# Crystals that contain germanium: screening for a target band gap

This entry records a search among 13 crystals that contain germanium for one with a band gap of 0.608 eV, to within 0.100 eV. Candidates are calculated one after another using WC in FLEUR MaX-R8.1. Structural relaxation was carried out separately, with HSE06, before the present calculations.

As a guide, the mean atomic mass of each candidate is tabulated below.

| candidate | mean atomic mass (u) |
|---|---|
| SiGe (P3m1) | 50.4 |
| Ga2GeS (I-42d) | 61.0 |
| GeS2 (I-42d) | 45.6 |
| Mg2SiGeO6 (C2/m) | 24.5 |
| MgGeO3 (Cmcm) | 29.0 |
| Ge4Te3Se (Pm) | 94.0 |
| MgBeGe2P4 (I-4) | 37.8 |
| GeO2 (Pbcn) | 34.9 |
| Ca2GeO4 (I4/mmm) | 31.0 |
| SiGeSn2O8 (I-4m2) | 38.8 |
| BeGeP2 (I-42d) | 35.9 |
| Al2GeSe (I-42d) | 51.4 |
| La2MgGeO6 (R-3) | 47.1 |

Previous results for crystals that contain germanium point to an opposing tendency, namely that a higher mean atomic mass mostly accompanies a smaller band gap. This informs the choice.

First, GeO2 was calculated, giving 2.123 eV.

Too high. Following the rule of thumb, Al2GeSe was chosen next for its higher mean atomic mass of 51.4 u, and it gave 1.139 eV.

The straight line through the two latest results met the target at a mean atomic mass of about 60.3 u, and Ga2GeS, at 61.0 u, was the nearest candidate left. It gave 0.549 eV.

This identifies the crystal in question, and no further candidates were examined.